The task: find the biaxial strain in the (001) plane at which Ni2PI (Cm) has a Fermi velocity of 3.403 ×10⁵ m/s, give or take 0.010 ×10⁵ m/s. Each trial is a PBE calculation run in VASP. The available settings are limited to 0, +1.2, +2.4 and +3.6 %.

We start at 0 %. The result is 3.619 ×10⁵ m/s.

We began at one end of the range and got a value above the target. The search can only continue in one direction now. Trying +1.2 % gives 3.506 ×10⁵ m/s.

A straight line through the last two runs reaches the target at about +2.3 %. The nearest available setting is +2.4 %, and it gives 3.405 ×10⁵ m/s.

That is within the tolerance of the target, so no further runs are needed.